### Finding a degree of spin polarisation near the Fermi level match among crystals of space group P2/m

Target: degree of spin polarisation near the Fermi level of 55.6 %, tolerance 2.0 %, among 12 crystals of space group P2/m. Degree of spin polarisation near the Fermi level is computed per candidate, using WC in FLEUR. Geometry came from a prior PBEsol relaxation. Mean atomic mass, already available, per candidate:

| candidate | mean atomic mass (u) |
|---|---|
| MnCr3Se4 | 65.85 |
| Co4PdPt2Rh | 104.40 |
| MnCrB8 | 19.34 |
| Al2CoNi | 42.90 |
| MnFe3 | 55.62 |
| FeNiPt2 | 126.17 |
| Co2PtRh | 103.96 |
| MnCr3S4 | 42.40 |
| Co4PdPt2Ru | 104.17 |
| FeCo2Ni | 58.10 |
| ZrTi2VN4 | 36.74 |
| MnCr3Te4 | 90.17 |

Earlier results for crystals of space group P2/m show that a higher mean atomic mass mostly comes with a higher degree of spin polarisation near the Fermi level. This guides the choice of candidate.

Starting point MnCr3S4, result 11.8 %.

The result is below target, so FeNiPt2, with a higher mean atomic mass of 126.17 u, is next. It gives 59.1 %.

This is too high, so a crystal with a lower mean atomic mass comes next: Co4PdPt2Rh, whose mean atomic mass is 104.40 u. It gives 58.2 %.

Straight-line estimate for mean atomic mass: 41.51 u. Of the remaining crystals, Al2CoNi (42.90 u) comes closest. Result 30.6 %.

Line through the last two results: mean atomic mass ≈ 98.61 u. Nearest candidate left is Co2PtRh at 103.96 u. It gives 56.9 %.

This crystal is the one the search was looking for.